Which of 11 crystals of space group P6_3mc has a bulk modulus of 207 GPa, within 7 GPa? We calculate the bulk modulus for one candidate at a time. Each run uses PET-OMat-S in UPET 0.3.1.

Earlier calculations give the mean nearest-neighbour distance of every candidate. These values are listed below.

```
candidate  mean nearest-neighbour distance (Å)
Zn2CdO3                                  2.027
ReBC                                     1.904
Zn2CdS3                                  2.389
GePb3C2                                  2.409
HgZnTe2                                  2.732
SrYMg4                                   3.243
Zn2CdTe3                                 2.708
Ga2InAs3                                 2.525
HfNiGe                                   2.506
AlGaInN3                                 1.961
Zn2CdSe3                                 2.516
```

We know something about crystals of space group P6_3mc from earlier results. When their mean nearest-neighbour distance rises, their bulk modulus mostly falls. So a candidate with a larger mean nearest-neighbour distance likely has a lower bulk modulus.

First comes Ga2InAs3. The calculated bulk modulus is 54 GPa. The result is below the target. The next candidate should have a smaller mean nearest-neighbour distance. We take AlGaInN3, whose mean nearest-neighbour distance is 1.961 Å. It gives 153 GPa. The last result is too low. We therefore try ReBC, whose mean nearest-neighbour distance of 1.904 Å is smaller. This gives 365 GPa. Look at the range of mean nearest-neighbour distance that the search points to. It runs from 1.904 Å to 1.961 Å. This range follows from the results so far and from the rule that guided the search. None of the remaining candidates lies in it. Of all crystals tried in the three runs, AlGaInN3 came nearest, at 153 GPa. So the search ends without finding the wanted crystal.